Which of 12 crystals that contain gallium has a bulk modulus of 37.55 GPa, within 2.00 GPa? We calculate the bulk modulus for one candidate at a time, using MACE-MPA-0 in MACE.

The table below lists the formation energy of each candidate. These values come from earlier calculations.

| candidate | formation energy (eV/atom) |
|---|---|
| AlGaS3 (R-3) | −0.7414 |
| Ga3InBi4 (Cm) | 0.0206 |
| AlGa2PN2 (P3m1) | −0.5377 |
| Ga2AgAsSe2 (I-4m2) | −0.4016 |
| AlGa2InSb4 (P3m1) | −0.1451 |
| Al6GaInB4As12 (P1) | −0.1013 |
| AlGaTlP3 (P3m1) | −0.2496 |
| Al4GaAs5 (Cm) | −0.4606 |
| GaIn4Sb2As3 (Cm) | −0.1863 |
| RbGaSiO4 (P6_3) | −2.4959 |
| Lu2GaInO6 (P-6m2) | −2.8370 |
| GaInSb2 (P-4m2) | −0.1328 |

Among crystals that contain gallium, a higher formation energy mostly goes with a lower bulk modulus. This is known from earlier results. It guided my choice.

We start with RbGaSiO4. The result is 60.95 GPa.

That value is too high. We move to a higher formation energy and take AlGaS3, whose formation energy is −0.7414 eV/atom. The result is 88.59 GPa.

With AlGaS3, we got further from the target. This does not fit the rule of thumb. The formation energy is only part of the story. The search continues. Since the result is too high, we look for a higher formation energy. Ga3InBi4 has 0.0206 eV/atom. Its result is 37.99 GPa.

The value is close enough to 37.55 GPa. This crystal is the answer.